Which of 9 crystals of three elements has a shear modulus of 21.1 GPa, within 5.0 GPa? We calculate the shear modulus with PET-OMAD-S in UPET 0.3.1, one candidate after another. The table below collects the volume per atom of every candidate from earlier calculations.

```
candidate,structure,volume per atom (Å³)
TaVN2,P321,10.3
AlCu2Ag,Pm,13.6
AlGaBi2,P-4m2,31.9
Al2PN,P3m1,15.0
LuRh3B,Pm-3m,14.0
Ta2NbC3,C2/m,11.0
BAsO4,I-4,11.6
SiGe9Sn2,Cm,24.3
Cd3Pt3Sn2,Pm,19.0
```

For crystals of three elements, earlier results link a larger volume per atom to a mostly lower shear modulus, and the search relies on this link.

For the first candidate, AlCu2Ag, the calculation yields 31.8 GPa. We continue with LuRh3B, whose volume per atom is larger at 14.0 Å³, because the last result is too high. This yields 73.2 GPa. The result for LuRh3B moves away from the target, against the rule of thumb, so the volume per atom does not decide the matter on its own. Since the result is too high, the next candidate has a larger volume per atom. We choose Cd3Pt3Sn2 (19.0 Å³) and obtain 21.7 GPa. The result matches the target within the tolerance, which identifies this crystal as the one sought.